# Matching a wanted surface energy among films that contain vanadium

Can one of 14 films that contain vanadium reach a surface energy of 3.147 J/m²? A match within 0.090 J/m² counts. We test candidates one after another with r2SCAN, run in the unnamed code. Earlier calculations give the mean nearest-neighbour distance of each candidate. The table lists them.

| candidate | crystal structure | film | mean nearest-neighbour distance (Å) |
|---|---|---|---|
| V6Mo(11-20) | R-3 | 11.1 Å | 2.483 |
| V2Ru3Ge2(11-20) | R3m | 6.2 Å | 2.465 |
| NbVO4(110) | I4_1md | 4.7 Å | 1.861 |
| HfVO4(010) | Cmmm | 9.9 Å | 1.933 |
| Na3VO4(100) | I-42m | 12.5 Å | 1.906 |
| VNi2(100) | Immm | 6.2 Å | 2.392 |
| VCrAs2(010) | Pmc2_1 | 18.5 Å | 2.377 |
| Ca2VN3(001) | C2/c | 17.2 Å | 1.981 |
| TaVO5(100) | Pmn2_1 | 5.6 Å | 1.758 |
| MgVO3(010) | Cmcm | 5.1 Å | 1.815 |
| VMo4Si2Ge(101) | I4/mcm | 6.5 Å | 2.527 |
| V2AlC(10-10) | P6_3/mmc | 5.0 Å | 2.148 |
| VB2(10-11) | P6/mmm | 7.8 Å | 1.871 |
| ScNb2VB4(010) | Amm2 | 8.3 Å | 2.042 |

The choice follows a trend seen in earlier results for films that contain vanadium. In these crystals, the surface energy mostly rises with the mean nearest-neighbour distance. A larger mean nearest-neighbour distance usually means a higher surface energy.

We start with MgVO3(010). The result is 0.882 J/m². To bring the value up, we need a larger mean nearest-neighbour distance. V6Mo(11-20) has 2.483 Å and gives 3.089 J/m². That matches the target of 3.147 J/m². The search ends here, after two runs.